We seek the pressure at which Zn2Al2O5 (P6_3/mmc) has a band gap of 2.41 eV, to within 0.01 eV. The answer comes from PBEsol+D3(BJ) calculations run in SIESTA. The accessible settings are limited to 0, 4, 8 and 12 GPa.

The first setting tried is 0 GPa. It gives 2.29 eV. The opening run, at an outermost setting, returned a value below the target. All remaining candidates lie on one side of it. The search continues with 4 GPa, which gives 2.36 eV. A straight line through the last two runs reaches the target at about 6.9 GPa. The nearest available setting is 8 GPa, which gives 2.43 eV. The settings 4 GPa and 8 GPa are neighbours, and their results enclose the target of 2.41 eV. Both fall outside the tolerance. Of the two, 8 GPa is closer, with 2.43 eV. The target would be reached at about 6.9 GPa on a straight line between them.